The question is at which strain along [010] under uniaxial stress the band gap of SiGeN2O (P2_1) reaches 3.68 eV, within 0.01 eV. I answered it with PBEsol calculations in VASP 6.6.1. We can run the calculations at -2, -1, 0, +1 and +2 % and at no other setting.

A first calculation at 0 % returns 3.80 eV. That is too high, and one run does not show which way to go, so the second run is at -2 %. It gives 3.83 eV. The last change went in the wrong direction, so the next run is at +2 % on the other side. That gives 3.68 eV. That result is within the tolerance of the target, which ends the search.